Let's find which of 8 films with (110) faces reaches an ionisation energy of 4.30 eV, within 0.06 eV. The ionisation energy of each candidate comes from AM05 in SIESTA, one at a time. Before these calculations, the crystal structures had already been relaxed with PBE. We can start from what earlier calculations tell us, namely the band gap of each candidate:

```
candidate     crystal structure              film  band gap (eV)
MgO(110)            zinc blende             6.5 Å            2.9
GaAgSe2(110)              I-42d             8.6 Å            1.4
InCuSe2(110)              I-42d             4.2 Å            1.4
GePb(110)           zinc blende             4.6 Å            0.4
ZnSe(110)           zinc blende            10.1 Å            1.9
GeSn(110)           zinc blende  11.0 Å, H-capped            0.3
Ge(110)                 diamond   8.1 Å, H-capped            1.0
SiO2(110)                   I-4             6.3 Å            3.5
```

The choice is guided by earlier results for films with (110) faces, in which a larger band gap mostly came with a higher ionisation energy.

The first candidate is SiO2(110), which gives 8.16 eV. The value is above the target, so we move to GeSn(110), with its smaller band gap of 0.3 eV. It gives 4.33 eV. This result falls within the tolerance, which makes this crystal the one being looked for.